## Finding the thickness of a film with (11-20) faces that gives MgZnCd2S4 (P3m1) a chosen minimum direct gap

At what thickness of a film with (11-20) faces does the minimum direct gap of MgZnCd2S4 (P3m1) come to 2.782 eV, within 0.040 eV? To answer this, we carried out PBEsol calculations with Quantum ESPRESSO. The setting can take only the values 4, 6, 8 and 10 Å, and no other values were available for the calculations.

The first run, at 10 Å, gives 2.064 eV.

Because the first run was made at an extreme setting and its value came out too low, the search can move in one direction only. With 6 Å, the result is 2.351 eV.

The last step helped but was not large enough. A run further on, at 4 Å, gives 2.772 eV.

This is within the tolerance, so the search is complete.